Progress on finding the strain along [100] under uniaxial stress that gives KLaSn2O6 (P4/mmm) the wanted volume per atom

At what strain along [100] under uniaxial stress does the volume per atom of KLaSn2O6 (P4/mmm) come to 13.25 Å³, within 0.02 Å³? To answer this, we ran calculations with SCAN in VASP 6.6.1 at a sequence of settings. Our runs are restricted to -2.4, -1.2, 0, +1.2 and +2.4 %, which means any answer must come from among these points.

Our starting point was 0 %, where the calculation gave 13.34 Å³.

Since stretching a crystal usually gives it more volume, and the value found so far was too high, the search shifted to −1.2 %, where the result was 13.26 Å³. That is close enough to the target of 13.25 Å³, and no further runs were needed.